Aim: among 12 crystals that contain gallium, find one with a band gap of 1.167 eV, within 0.100 eV. Candidates are calculated one by one with r2SCAN+rVV10 in VASP 6.6.1. Geometries come from an earlier relaxation with r2SCAN. Listed below, the mean atomic mass of every candidate, known beforehand.

```json
[
  {"candidate": "AlGa4In3As8", "structure": "Pm", "mean atomic mass (u)": 78.11},
  {"candidate": "GaBN2", "structure": "P3m1", "mean atomic mass (u)": 27.14},
  {"candidate": "Ga2PN", "structure": "P3m1", "mean atomic mass (u)": 46.11},
  {"candidate": "Sc5GaN6", "structure": "C2/m", "mean atomic mass (u)": 31.55},
  {"candidate": "AlGaIn2O6", "structure": "P-6m2", "mean atomic mass (u)": 42.23},
  {"candidate": "AlGaAsN", "structure": "P1", "mean atomic mass (u)": 46.41},
  {"candidate": "GaIn2SbAs2", "structure": "I-4m2", "mean atomic mass (u)": 95.16},
  {"candidate": "SrGaCu2", "structure": "R-3m", "mean atomic mass (u)": 71.11},
  {"candidate": "Ga3In2P5", "structure": "R3m", "mean atomic mass (u)": 59.37},
  {"candidate": "YGaIn2O6", "structure": "P-6m2", "mean atomic mass (u)": 48.43},
  {"candidate": "GaAlN2", "structure": "Pmc2_1", "mean atomic mass (u)": 31.18},
  {"candidate": "TaGaO2", "structure": "R-3m", "mean atomic mass (u)": 70.67}
]
```

For crystals that contain gallium, mean atomic mass and band gap have mostly moved in opposite directions in earlier results: a higher mean atomic mass, a smaller band gap. Candidates are picked accordingly. Starting with AlGaIn2O6, the band gap comes out as 2.472 eV. Since the value is above the target, Ga3In2P5 follows, with its higher mean atomic mass of 59.37 u. It gives 1.178 eV. This crystal meets the target within tolerance, found after two runs. End of search.